### Screening crystals that contain lead for a target band gap

Sought here is a crystal among 10 crystals that contain lead with a band gap of 1.8 eV, within 0.1 eV. Values come from LDA (VWN) in FLEUR, one candidate at a time. Relaxation of the structures had been done with PBE ahead of these runs.

The table below lists the mean atomic mass of each candidate, which is already known.

```
candidate,structure,mean atomic mass (u)
SnPbTeS,Pmmn,121.39
HfPbS3,Pnma,96.37
CuPbPF,P4/mmm,80.18
CdPbSeS,R3m,107.66
Ni3PtPb4,R3m,149.99
Ca2PbO4,Pbam,50.19
Pb2SeS,R-3m,131.36
Ti2SnPbO6,P4/mmm,51.76
BaTi2PbO6,P4/mmm,53.63
BaTi2PbO6,Fm-3m,53.63
```

Earlier results for crystals that contain lead show that those with a higher mean atomic mass mostly have a smaller band gap. This guides the choice.

A first calculation, for Pb2SeS, returns 0.3 eV. With the value too low, BaTi2PbO6 (P4/mmm) is tried next for its lower mean atomic mass of 53.63 u. Result: 1.8 eV. That matches the target of 1.8 eV, so this is the crystal the search was looking for. Total: two runs.